The biaxial strain in the (0001) plane that gives SiO2 (P3_221) a chosen band gap

Runs with PBE0@PBE in GPAW 26.7.0 determine the biaxial strain in the (0001) plane at which SiO2 (P3_221) has a band gap of 8.20 eV, within 0.01 eV. The geometries rest on a prior relaxation with PBE, a different method from the one used for the values. Runs are possible at -0.8, 0, +0.8 and +1.6 % only.

A first run at 0 % returns 8.29 eV.
The value is too high, and a single run gives no direction, so the next run uses +0.8 %. It yields 8.25 eV.
By a linear estimate from the last two runs, the target lies at about +1.80 %. At the nearest setting, +1.6 %, the result is 8.20 eV.
This lies within the tolerance, so the search stops here.